Biaxial strain in the (0001) plane as a control on the density of GaIn3O6 (R3)

I sought the biaxial strain in the (0001) plane at which the density of GaIn3O6 (R3) comes to 7.172 g/cm³ with a tolerance of 0.010 g/cm³, running PET-OMAD-S calculations in UPET at several settings. Calculations are available only at the following settings: -1.2, 0, +1.2 and +2.4 %.

A first calculation at 0 % yields 7.098 g/cm³. It is known that stretching a crystal usually lowers its density. With the current value too low, this points me towards -1.2 %, where the result is 7.172 g/cm³. With this result inside the tolerance, no further runs are needed. The search took two runs.